We search for the biaxial strain in its plane that sets the minimum direct gap of ZnSn3O4 (single layer) to 2.62 eV within 0.01 eV. Each run uses PBE in GPAW. The geometries come from an earlier relaxation with PBEsol. Calculations are available only at 0, +1.5, +3 and +4.5 %.

The first run, at +1.5 %, gives 2.70 eV.

This is above the target. We probe a second setting, 0 %, to find the trend. The result is 2.74 eV.

We draw a straight line through the last two results. It reaches the target at about +4.5 %. At +4.5 %, the nearest option, we obtain 2.54 eV.

A linear estimate from the last two runs points to about +2.7 %. We run the closest available setting, +3 %. This yields 2.62 eV.

The target, 2.62 eV, is thus met within the tolerance. In total the search took four runs.